To find which of 14 crystals that contain silicon reached a maximum zone-centre phonon frequency without LO shift of 1475.5 cm⁻¹, within 20.0 cm⁻¹, candidates were calculated singly with PET-OMat-S in UPET. For each candidate, the mean atomic mass was known beforehand:

```
candidate,mean atomic mass (u)
Co3RuSi8 (Pmmm),41.88
Si5Ge4C5 (Cm),35.07
Ni7RuSi8 (Cm),46.04
Si3Sn4C (Pmm2),71.39
Si7C5 (Cm),21.39
TiWSiC (R3m),67.95
Hf3PtSi4 (Pm),105.36
Ta2MoSiO8 (P-4m2),51.16
Ru4SiSn3 (R3),98.56
TiPdSi2 (Pmmm),52.61
Si14GeSn (P-4m2),36.53
PtSi (P4/nmm),111.58
LiCdAgSiSe4 (I-4),71.40
Co6Pt2SiGe3 (P3m1),82.48
```

This rule held for crystals that contain silicon in earlier results: those with a higher mean atomic mass mostly had a lower maximum zone-centre phonon frequency without LO shift. It shaped the order of the search. The calculation for Ta2MoSiO8, the first candidate, gave 689.9 cm⁻¹. With the result too low, the next pick was Si7C5, whose mean atomic mass was lower at 21.39 u. It gave 1478.2 cm⁻¹. The match was close enough to 1475.5 cm⁻¹, and the search among the crystals ended with this one.